Question: which of 12 crystals of space group P4/mmm reaches an elastic constant C11 of 316 GPa, to within 20 GPa? Candidates are run one after another with PBEsol in GPAW.

Earlier calculations give the volume per atom of each candidate, listed below.

| candidate | volume per atom (Å³) |
|---|---|
| TaMo7 | 15.6 |
| TiTaRu2 | 14.8 |
| CaZrSeO2 | 18.1 |
| Ta2IrW | 16.2 |
| Cs2TaNbO6 | 13.8 |
| GaInSe2 | 22.3 |
| CsCuICl | 38.7 |
| TaAl2Cu | 14.6 |
| Tl2BrF | 30.0 |
| HfTiCN | 10.8 |
| NaAgCl2 | 20.8 |
| NiRu2Si2Ge | 12.4 |

For crystals of space group P4/mmm, earlier results point to a rule: a larger volume per atom usually means a lower elastic constant C11. That guides the choice of candidates.

We start with Cs2TaNbO6, which gives 370 GPa. Since that is too high, we pick Ta2IrW, whose volume per atom is larger at 16.2 Å³. Its result is 374 GPa. Against the rule of thumb, Ta2IrW moved the result away from the target. The volume per atom clearly isn't the whole story, so the search goes on. Since that is too high, we pick CaZrSeO2, whose volume per atom is larger at 18.1 Å³. Its result is 316 GPa. This crystal is the one we were after, and the search ends.